Matching the maximum zone-centre phonon frequency without LO shift of Si5Ge3 (P3m1) to a target by changing the biaxial strain in the (0001) plane

We search for the biaxial strain in the (0001) plane that brings the maximum zone-centre phonon frequency without LO shift of Si5Ge3 (P3m1) to 501.05 cm⁻¹ ± 0.80 cm⁻¹. All runs use PET-MAD-S 1.6 in UPET. Calculations can be done at -1.5, -1, -0.5 and 0 % only.

The first run, at 0 %, gives 484.60 cm⁻¹. The search started at an end of the range. That result is too low. The remaining settings all lie on one side. We run -0.5 % next and obtain 490.10 cm⁻¹. A linear estimate from the last two runs puts the target near -1.50 %. We run at -1.5 %, the closest setting, and get 501.18 cm⁻¹. This value is within the tolerance of the target. The search took three runs in total.

The full list of runs is given below, in run order.

| strain (%) | max. phonon at Γ, no LO shift (cm⁻¹) |
|---|---|
| 0 | 484.60 |
| -0.5 | 490.10 |
| -1.5 | 501.18 |